Among 12 crystals that contain yttrium, I want one whose mean nearest-neighbour distance is 1.9427 Å, within 0.0500 Å. I run PET-OMat-S in UPET 0.3.1, one candidate after another. The table gives the known mean atomic mass of every candidate.

<table>
<tr><th>candidate</th><th>structure</th><th>mean atomic mass (u)</th></tr>
<tr><td>YAlB2N4</td><td>Pm</td><td>24</td></tr>
<tr><td>CeYZn2Cu2P4</td><td>Pc</td><td>61</td></tr>
<tr><td>YZn3C2</td><td>P6/mmm</td><td>52</td></tr>
<tr><td>Y4MgScRh2</td><td>R-3m</td><td>79</td></tr>
<tr><td>KYTaBiO6</td><td>P4mm</td><td>61</td></tr>
<tr><td>YAl3O6</td><td>R3</td><td>27</td></tr>
<tr><td>LaYSc2O6</td><td>P4/mmm</td><td>41</td></tr>
<tr><td>Ba2YTaF12</td><td>C222</td><td>48</td></tr>
<tr><td>LaYO3</td><td>Pnma</td><td>55</td></tr>
<tr><td>YMg</td><td>P-6m2</td><td>57</td></tr>
<tr><td>Y2ScInN4</td><td>R-3m</td><td>49</td></tr>
<tr><td>Y2Sc2AlPN4</td><td>Imm2</td><td>38</td></tr>
</table>

I rely on a trend seen in earlier results for crystals that contain yttrium: a higher mean atomic mass usually means a larger mean nearest-neighbour distance. YZn3C2 comes first. It gives 2.3817 Å. Too high. Moving to a lower mean atomic mass, the next choice is Y2Sc2AlPN4 (38 u), which yields 2.2151 Å. That is above the target. Next is YAl3O6, with a lower mean atomic mass of 27 u. Result: 1.9201 Å. That matches 1.9427 Å, so the search ends here.